Among 11 crystals of space group Immm, we search for one with a transverse speed of sound of 3.197 km/s, within 0.080 km/s. Candidates are calculated one at a time with PBEsol in VASP. The table lists the mean nearest-neighbour distance of the candidates, taken from earlier calculations.

| candidate | mean nearest-neighbour distance (Å) |
|---|---|
| Ti2GeSnO8 | 1.928 |
| NaO | 1.930 |
| VPt2 | 2.673 |
| SiGeSn2O8 | 1.863 |
| GeSn3O8 | 1.969 |
| Al2Cd | 2.880 |
| TiSi2SnO8 | 1.833 |
| TaPd2 | 2.761 |
| Li2NiO2 | 1.898 |
| Hf2AlSi2 | 2.546 |
| HfSiSn2O8 | 1.910 |

Earlier results for crystals of space group Immm show that those with a larger mean nearest-neighbour distance mostly have a lower transverse speed of sound, which guides the choice.

First, Li2NiO2 is calculated: 3.809 km/s. The result is too high. Next is GeSn3O8, whose mean nearest-neighbour distance is larger (1.969 Å), giving 3.663 km/s. To lower the result, Hf2AlSi2 is chosen for its larger mean nearest-neighbour distance of 2.546 Å. It gives 3.131 km/s. Hf2AlSi2 gives 3.131 km/s and so meets the target, after three runs.